# Finding the strain along [0001] under uniaxial stress at which ZnS (P6_3mc) reaches a target density

Which strain along [0001] under uniaxial stress gives ZnS (P6_3mc) a density of 4.13 g/cm³, within 0.01 g/cm³? Runs with r2SCAN in the unnamed code are carried out until this is settled. Runs are available at 0, +1.5, +3 and +4.5 % and at no other settings.

The first run, at +3 %, gives 4.07 g/cm³. The value obtained so far is too low. Since stretching a crystal usually lowers its density, the next run uses +1.5 %, which gives 4.10 g/cm³.

A straight line through the last two runs reaches the target at about 0.0 %. The nearest available setting is 0 %, which gives 4.13 g/cm³. This result lies within the tolerance of the target, and the search ends here.